The question is which of 11 crystals of three elements reaches an effective electron mass of 1.746 mₑ, give or take 0.010 mₑ. Each candidate gets its own PBE calculation in Quantum ESPRESSO. From earlier calculations we already know the band gap for every candidate. The table lists them.

```
candidate  structure  band gap (eV)
YGaN2       I4_1/amd            1.7
Sc3GaN4        P-43m            2.0
Pb2SeS           R3m            0.7
La5ScO9         P3m1            3.3
BSbO4         P6_422            2.1
Cd4HgS5          R3m            0.5
Be3HgS4         P3m1            1.0
Pb2B2O5          P-1            2.7
ScInN2         P-3m1            0.7
HfGeO4         I-4m2            2.8
LiTaO3        P4/mbm            2.5
```

Earlier results for crystals of three elements show that those with a larger band gap mostly have a larger effective electron mass. We can use that to guide the choice.

1. The first candidate is Sc3GaN4, which gives 0.353 mₑ.
2. Too low. Next is HfGeO4, whose band gap is larger at 2.8 eV, and it gives 0.519 mₑ.
3. This is too low. A crystal with a larger band gap is next. This is La5ScO9, with a band gap of 3.3 eV. It gives 1.751 mₑ.

This crystal fits, and the search ends after three runs.